Which strain along [001] under uniaxial stress gives Ge2Sn2Te3Se (Cm) the uniaxial stress we want

Goal: find the strain along [001] under uniaxial stress at which the uniaxial stress of Ge2Sn2Te3Se (Cm) is -0.266 GPa, give or take 0.040 GPa. The calculations are done with PBE in VASP. Runs can only be done at the following settings: -1.6, -0.8, +0.8 and +1.6 %.

Starting at +1.6 %, we get 0.274 GPa. Running +0.8 % next gives 0.200 GPa. The choice of side comes from the fact that more stretching needs more tensile stress, and the value before it was too high. The step helped but did not get us there, so we push on to -0.8 %, which gives -0.256 GPa. This falls inside the tolerance, so the search is finished.

For reference, this is the full list of runs, oldest first:

| strain (%) | uniaxial stress (GPa) |
|---|---|
| 1.6 | 0.274 |
| 0.8 | 0.200 |
| -0.8 | -0.256 |